Calculations with PBE in SIESTA were used to establish at which biaxial strain in the (010) plane the in-plane stress of SrCu2N2 (P2/m) comes to 2.050 GPa, with a tolerance of 0.200 GPa. The runs are restricted to the settings -1.5, -0.75, +0.75 and +1.5 %.

The search was started at +0.75 %, where a value of 1.348 GPa was obtained.
Because more stretching needs more tensile stress, a result that is too low indicates on which side the next setting lies. +1.5 % was therefore run, giving 2.579 GPa.
Between +0.75 % and +1.5 %, two adjacent settings, the target of 2.050 GPa is crossed, but neither result is close enough to it. The nearest value is 2.579 GPa, for +1.5 %. By linear interpolation, the target would be reached at about +1.18 %.